### Ta3NbP4 (Pm): finding the strain along [100] under uniaxial stress that gives the wanted mean nearest-neighbour distance

We want the mean nearest-neighbour distance of Ta3NbP4 (Pm) to be 2.491 Å, give or take 0.001 Å. The setting we change is the strain along [100] under uniaxial stress. Each run is a PBE calculation in VASP. Only a fixed set of settings can be run: -2.4, -1.2, 0, +1.2 and +2.4 %.

Our first setting is 0 %. It gives 2.497 Å. The last value was too high. Since stretching a crystal usually moves its atoms apart, the right move is toward -2.4 %. The result there is 2.491 Å. The search ends here, after two runs, since this result meets the target within the tolerance.